# A target maximum zone-centre phonon frequency without LO shift among crystals of space group P-3m1

Which of 14 crystals of space group P-3m1 has a maximum zone-centre phonon frequency without LO shift of 534 cm⁻¹, within 20 cm⁻¹? We calculate the maximum zone-centre phonon frequency without LO shift for one candidate at a time with MACE-MPA-0+D3(BJ) in MACE 0.3.16.

The candidates and their known mean atomic mass are as follows.

| candidate | mean atomic mass (u) |
|---|---|
| Mg2Ga2Te2S3 | 59.94 |
| Sr3ZrTi2O9 | 39.59 |
| Ce2SnO6 | 54.99 |
| LaIn2SbO6 | 58.63 |
| Gd2O3 | 72.50 |
| In2SeS | 85.17 |
| BaSr2Zr3O9 | 48.68 |
| Al2CdSiO6 | 29.05 |
| TiSn3Se8 | 86.31 |
| TiSn4S10 | 56.22 |
| Zr2Hf3S10 | 69.23 |
| BaHfSb2O8 | 57.28 |
| CdH2O2 | 29.28 |
| SiSn3Se8 | 84.67 |

Among crystals of space group P-3m1, those with a higher mean atomic mass mostly have a lower maximum zone-centre phonon frequency without LO shift, according to earlier results. The search follows this. The first calculation, for Sr3ZrTi2O9, gives a maximum zone-centre phonon frequency without LO shift of 843 cm⁻¹. That is too high. So we take a crystal with a higher mean atomic mass: BaSr2Zr3O9, at 48.68 u. It gives 800 cm⁻¹. This lies above the target. We move to a higher mean atomic mass and pick Ce2SnO6 (54.99 u). It gives 532 cm⁻¹. This crystal fits. No further candidate is needed.